In this protocol the pressure is varied until the electron mean free path at 300 K of W (bcc), calculated with r2SCAN in the unnamed plane-wave code, matches 19.46 nm within 0.06 nm. Runs are available at 0, 2, 4 and 6 GPa and at no other setting.

Starting at 0 GPa, we obtain 19.30 nm.

The extreme setting used in the first run produced a value that was too low, which leaves only one side of the range open. The run with 4 GPa follows and gives 19.89 nm.

A linear estimate based on the two latest runs puts the target near 1.1 GPa. Running at 2 GPa, the nearest available setting, we obtain 19.60 nm.

No available setting meets the tolerance. The target of 19.46 nm lies between the results for the neighbouring settings 0 GPa and 2 GPa, but neither comes close enough. The closer of the two is 2 GPa, with 19.60 nm, and a straight line between the two results reaches the target at about 1.1 GPa.